# Pressure and the minimum direct gap of MgSnO2 (P4mm)

This search looked for the pressure that brought the minimum direct gap of MgSnO2 (P4mm) to 2.118 eV, within 0.020 eV, using r2SCAN+D3(BJ) calculations in GPAW 26.7.0. All crystal structures came from an earlier relaxation with PBE+D3(BJ). No runs were possible at settings other than 0, 2, 4 and 8 GPa.

The first run, at 8 GPa, gave 1.839 eV.

Because the first run had already used an extreme setting and its value was too low, the search could only move in one direction. The next run used 4 GPa, which gave 2.073 eV.

Continuing the same way, the next run was made at 2 GPa, giving 2.195 eV.

Between the adjacent settings 2 GPa and 4 GPa, the result passed through 2.118 eV without either value landing within the tolerance. The recorded best was 4 GPa, with 2.073 eV. On a straight line between the two results, the target would be reached at about 3.3 GPa.